The question here is simple: which share of P replaced by N gives GaP (R-3m) a lattice parameter b of 3.375 Å, to within 0.030 Å? We answer it step by step with PBEsol calculations in the unnamed code. Only the following settings are available for the runs: 0, 16.7, 66.7, 83.3 and 100 %.

The first run, at 83.3 %, gives 3.270 Å. This is below the target. To see which way to move, we need a second run, so we try 66.7 % and get 3.379 Å. This is within the tolerance, so the search ends here.